### Screening crystals that contain cadmium for a set shear modulus

We search 14 crystals that contain cadmium for a shear modulus of 75.76 GPa, allowing 2.00 GPa either way. One candidate at a time, the shear modulus is calculated with MACE-MPA-0 in MACE. Earlier calculations provide the formation energy of every candidate, as listed here.

| candidate | structure | formation energy (eV/atom) |
|---|---|---|
| VCdN2 | R-3m | -0.26 |
| Mg3Zn4CdS8 | Pm | -1.01 |
| MgCd3O4 | P3m1 | -1.51 |
| Cd4HgSe2S3 | R3m | -0.54 |
| CdZnS2 | R3m | -0.70 |
| YCd4SbS2O2 | P4/mmm | -0.85 |
| Mg3Cd2Se2S3 | R3m | -1.05 |
| ZnAl4CdO8 | F-43m | -2.67 |
| Cd3AsP | Cmme | 0.09 |
| ZnCdSn2O4 | Pm | -1.29 |
| MgCd4Te5 | Imm2 | -0.57 |
| Ca2Zn2CdO5 | R3m | -1.97 |
| Mg3ZnCd4O8 | P1 | -1.79 |
| Mg2ZnCdO4 | I4/mmm | -1.97 |

We can use what earlier results tell us about crystals that contain cadmium. In these, the ones with a higher formation energy mostly have a lower shear modulus, and this steers the search.

1. Our first calculation is for Cd4HgSe2S3, with a result of 13.01 GPa.
2. Too low. The next candidate should have a lower formation energy, so we pick ZnAl4CdO8, with -2.67 eV/atom, and get 75.27 GPa.

That makes this crystal the one we wanted, and the search is done.